This section records a search among 8 films with (110) faces for one with an ionisation energy of 4.22 eV, with a tolerance of 0.05 eV. Candidates are calculated one after another with AM05 using SIESTA. All crystal structures were relaxed beforehand with PBE. Previous calculations give the band gap for each of the candidates. These values are set out in the table that follows.

| candidate | crystal structure | film | band gap (eV) |
|---|---|---|---|
| GaAgSe2(110) | I-42d | 8.6 Å | 1.4 |
| SiO2(110) | I-4 | 18.8 Å | 3.9 |
| Ge(110) | diamond | 6.1 Å, H-capped | 1.2 |
| MgO(110) | zinc blende | 8.2 Å | 2.8 |
| InCuSe2(110) | I-42d | 4.2 Å | 1.4 |
| ZnSe(110) | zinc blende | 6.1 Å | 2.2 |
| GePb(110) | zinc blende | 4.6 Å | 0.4 |
| GeSn(110) | zinc blende | 4.4 Å, H-capped | 1.6 |

Earlier results for films with (110) faces show that those with a larger band gap mostly have a higher ionisation energy. This trend, which holds for films with (110) faces, guides the choice of candidates.

The first calculation, for MgO(110), yields 5.13 eV.

Since the result exceeds the target, ZnSe(110) is chosen next for its smaller band gap of 2.2 eV. Its value is 5.78 eV.

The result for ZnSe(110) moved away from the target, against the rule of thumb, so band gap is not all that counts. The search continues. Since the result exceeds the target, Ge(110) is chosen next for its smaller band gap of 1.2 eV. Its value is 4.50 eV.

This is too high, so the next candidate has a smaller band gap: GePb(110), with 0.4 eV. It gives 4.23 eV.

Being within the tolerance, this crystal satisfies the search, and no further candidates are examined.